Biaxial strain in the (0001) plane as a route to a target effective electron mass in SiO2 (P3_221)

The question is at which biaxial strain in the (0001) plane the effective electron mass of SiO2 (P3_221) reaches 1.079 mₑ, within 0.060 mₑ. Calculations with PBEsol+D3(BJ) in GPAW 26.7.0 answer it. Structural relaxation preceded these calculations and used PBEsol. Calculations are available only at -2.4, -1.2, 0, +1.2 and +2.4 %, so the answer must be chosen from these settings.

A first calculation at 0 % yields 0.829 mₑ. The value is below the target. As a single point gives no direction, the next run is at -2.4 %, which yields 0.678 mₑ. With the previous step leading away from the target, a run on the opposite side at +1.2 % gives 1.053 mₑ. The result is within the tolerance, which ends the search after three runs.